# Determination of the pressure at which MgCdSeS (P3m1) attains a prescribed lattice thermal conductivity at 300 K

For MgCdSeS (P3m1), the pressure is sought at which the lattice thermal conductivity at 300 K amounts to 6.6 W/(m K), with a tolerance of 0.3 W/(m K). Calculations with PET-OMAD-S in UPET serve to find it. The settings open to calculation are restricted to 0, 1.5, 3 and 6 GPa.

At 3 GPa, the first run yields 4.9 W/(m K). This falls short of the target, but one run alone does not reveal how the value responds to the setting. A second run at 0 GPa gives 7.9 W/(m K). A straight line drawn through the last two points meets the target at about 1.3 GPa. The next run is carried out at the nearest available setting, 1.5 GPa, with the result 6.5 W/(m K). The tolerance is thereby met, and no further runs are needed.

The runs described above are listed in the table below in the order in which they were carried out.

| pressure (GPa) | lattice thermal conductivity at 300 K (W/(m K)) |
|---|---|
| 3 | 4.9 |
| 0 | 7.9 |
| 1.5 | 6.5 |